Searching crystals of space group Cc for a given band gap

The target is a band gap of 2.72 eV, with a tolerance of 0.10 eV, among 9 crystals of space group Cc. Each candidate is calculated separately with PBEsol in the unnamed code. For each candidate the mean atomic mass is already available, as listed here.

| candidate | mean atomic mass (u) |
|---|---|
| HfSi3Ge2N8 | 37 |
| Si3GeSn2N8 | 36 |
| NiPd3Ge4 | 84 |
| Si3Ge3N8 | 30 |
| Ni3PdGe4 | 72 |
| Si3Ge2SnN8 | 33 |
| Si3Sn3N8 | 39 |
| ZnSnSbP | 84 |
| ZrSi3Ge2N8 | 31 |

In earlier results for crystals of space group Cc, the mean atomic mass and the band gap mostly move in opposite directions. A higher mean atomic mass therefore points to a smaller band gap, and that guides the choice.

First up is Si3GeSn2N8. Its band gap comes out at 1.97 eV. Too low. The next candidate is ZrSi3Ge2N8, whose mean atomic mass is lower at 31 u, and it gives 2.90 eV. The straight line through the two most recent results crosses the target at a mean atomic mass of about 32 u. Si3Ge2SnN8, at 33 u, is the closest candidate left and gives 2.71 eV. The value is acceptably close to 2.72 eV, which makes this crystal the answer.